## The strain along [001] under uniaxial stress at which TiWGe2 (Pmm2) reaches the wanted density

For TiWGe2 (Pmm2), we want a density of 10.069 g/cm³ (within 0.006 g/cm³) and ask which strain along [001] under uniaxial stress gives it. Calculations with r2SCAN in GPAW 26.7.0 were used to find out. The runs were limited to -2.25, -1.5, -0.75 and 0 %, so no other settings were available to us.

At −2.25 %, the result is 10.088 g/cm³. Our current value is too high. From physics we expect that stretching a crystal usually lowers its density. Following that, we chose −0.75 %, and it gave 10.030 g/cm³. Following a straight line through the two latest points, the target should be at roughly −1.76 %. At −1.5 %, the closest setting available, we get 10.059 g/cm³. Neither −2.25 % nor −1.5 % gets within the tolerance of the target, even though 10.069 g/cm³ lies between their results and no setting lies between them. The best we have is −1.5 % at 10.059 g/cm³. Interpolating linearly gives an estimate of about −1.76 %.